### Search over biaxial strain in the (001) plane for a target density of CrPO4 (Cmcm)

For CrPO4 (Cmcm), the biaxial strain in the (001) plane is sought at which the density equals 4.09 g/cm³ to within 0.01 g/cm³. The runs were made in VASP 6.6.1 with r2SCAN. For this question, results can be obtained at -3, -1.5, 0, +1.5 and +3 % only.

A first run was made at 0 %, giving 3.95 g/cm³. With the value so far being too low, the search is moved towards -1.5 %, because stretching a crystal usually lowers its density. This run gives 4.02 g/cm³. A straight line through the last two runs reaches the target at about -3.0 %. The nearest available setting, -3 %, was run next and gave 4.09 g/cm³. As the target is reached within the tolerance, the search is stopped. Three runs were made in all.

The runs reported so far are collected in the following table, in the order in which they were made.

```
strain (%)  density (g/cm³)
0                      3.95
-1.5                   4.02
-3                     4.09
```